CuSn3O4 (P4mm): setting the mean nearest-neighbour distance by pressure

The question is which pressure brings the mean nearest-neighbour distance of CuSn3O4 (P4mm) to 2.096 Å, within 0.001 Å. Calculations with LDA in CP2K 2026.2 answer it. The available settings are 0, 1.5, 3 and 6 GPa. No others can be run.

The search starts at 0 GPa. The result is 2.102 Å.

So far the result is too high. Since pressure usually brings the atoms closer together, the next setting is 3 GPa. It gave 2.090 Å.

A straight line through the last two runs reaches the target near 1.5 GPa. The nearest available setting is 1.5 GPa. It gives 2.096 Å.

This is within the tolerance. The search ends.